Among 12 crystals of space group Cmm2 that contain oxygen, we looked for a band gap of 1.660 eV to within 0.100 eV, calculating one candidate at a time with r2SCAN in GPAW.

The mean atomic mass was already known for every candidate and is listed below.

| candidate | mean atomic mass (u) |
|---|---|
| Hf2NbFeO8 | 52.81 |
| WMoO6 | 46.97 |
| Ta2MoO8 | 53.26 |
| NbCu3S2O2 | 47.46 |
| TaNbW2O8 | 64.13 |
| MgSn2O3 | 51.62 |
| TaVIr2O8 | 62.03 |
| IrRuW2O8 | 65.75 |
| TaFeO4 | 50.13 |
| Zr2HfTiO8 | 44.73 |
| Nb2MoO8 | 37.25 |
| Ba3Ti2SnO9 | 51.36 |

Earlier results for crystals of space group Cmm2 that contain oxygen showed that those with a higher mean atomic mass mostly have a smaller band gap. This guided the choice of candidates.

For Ba3Ti2SnO9, the first candidate, the result was 2.848 eV.

This was too high, so a crystal with a higher mean atomic mass came next: TaVIr2O8, whose mean atomic mass is 62.03 u. It gave 0.409 eV.

From a linear estimate through the last two results, the target lay near a mean atomic mass of 56.56 u. Of the candidates left, Ta2MoO8 came closest with 53.26 u. It gave 1.553 eV.

Joining the last two results by a straight line gave a mean atomic mass of about 52.44 u. We took Hf2NbFeO8, the nearest remaining candidate at 52.81 u, and got 1.620 eV.

This was the crystal we were looking for, so the search ended after four runs.